It is to be determined at which biaxial strain in the (11-20) plane a transverse speed of sound of 4.87 km/s ± 0.01 km/s is obtained for GaAlN2 (P3m1). PBEsol calculations are run in Quantum ESPRESSO 7.5 for this. Only the settings -1, 0, +1 and +2 % can be used for the runs.

A starting run at −1 % yields 4.83 km/s.

Too low a value was returned by the first run, made at an extreme setting. This left settings on a single side, of which +1 % was taken next. It gave 4.90 km/s.

A straight line through the last two runs reaches the target at about +0.1 %. The nearest available setting, 0 %, gives 4.87 km/s.

The result lies close enough to the target, and no further runs are needed. In total, three runs were made.

The runs described in this section are listed below in chronological order.

| strain (%) | transverse speed of sound (km/s) |
|---|---|
| −1 | 4.83 |
| 1 | 4.90 |
| 0 | 4.87 |